## Locating the pressure at which ZnIn2Te4 (I-4) reached the desired lattice parameter a

We sought the pressure at which ZnIn2Te4 (I-4) had a lattice parameter a of 6.09 Å, within 0.01 Å, and answered the question with r2SCAN in the unnamed code. No settings other than 0, 1.5, 3 and 6 GPa could be used for the runs.

The value obtained in the first run, at 3 GPa, was 6.04 Å. The value obtained so far was too low. Since pressure usually shortens the lattice parameters, the next run used 0 GPa, which gave 6.20 Å. A straight line through the two most recent runs met the target at roughly 2.1 GPa. Since 1.5 GPa was the nearest available setting, it was taken next. It gave 6.11 Å. Neither of the neighbouring settings 1.5 GPa and 3 GPa gave a result within the tolerance, although the target of 6.09 Å lay between them. Of the two, 1.5 GPa was closer, with 6.11 Å. By a straight line between the results, the target corresponded to about 1.9 GPa.